Calculations with PET-OMAD-S (UPET 0.3.1) are used to find the biaxial strain in the (100) plane that brings the mean nearest-neighbour distance of ZrHfCo4Si4 (C2/m) to 2.3426 Å, within 0.0010 Å. Calculations are available only at the following settings: -1, 0, +1 and +2 %.

At -1 %, the initial calculation yields 2.3336 Å.

The current value is too low. Since stretching a crystal usually moves its atoms apart, the next run uses +1 % and gives 2.3518 Å.

The linear estimate is 0.0 %. The nearest setting, 0 %, is calculated next and gives 2.3422 Å.

The target of 2.3426 Å is thus reached within tolerance after three runs.